The task is to find, among 15 crystals of space group Cm that contain arsenic, one with a band gap of 1.897 eV within 0.050 eV. The band gap is calculated with PBE0@PBE in GPAW, candidate by candidate. All calculations use structures relaxed with PBEsol. The mean atomic mass of each candidate is already known:

\begin{tabular}{lr}
\hline
candidate & mean atomic mass (u) \\
\hline
Al5InAs2P4 & 43.62 \\
AlGa5As6 & 68.76 \\
AlGa4InAs6 & 72.52 \\
Al2InAs2P & 58.27 \\
Al6Sb3As2P & 59.00 \\
Al2AsN & 35.72 \\
Al2GaBSb2As2 & 65.98 \\
LaLuTaAsO8 & 58.15 \\
Al3In5AsP7 & 59.17 \\
Al5Sb2As3 & 60.32 \\
Ga2AsN & 57.09 \\
GaAlAs2 & 61.64 \\
Ga6SbAs2P3 & 65.24 \\
GaInAsP & 72.61 \\
Al2In2As3P & 67.42 \\
\hline
\end{tabular}

Among crystals of space group Cm that contain arsenic, a higher mean atomic mass has mostly gone with a smaller band gap in earlier results, and the choice follows this.

Al2In2As3P comes first and gives 2.242 eV.

The result is above the target, so the next candidate has a higher mean atomic mass. GaInAsP, at 72.61 u, gives 1.781 eV.

Linear estimate from the last two results: mean atomic mass about 71.30 u. Nearest remaining: AlGa4InAs6, with 72.52 u, giving 1.910 eV.

The target of 1.897 eV is met, and the search ends with this crystal.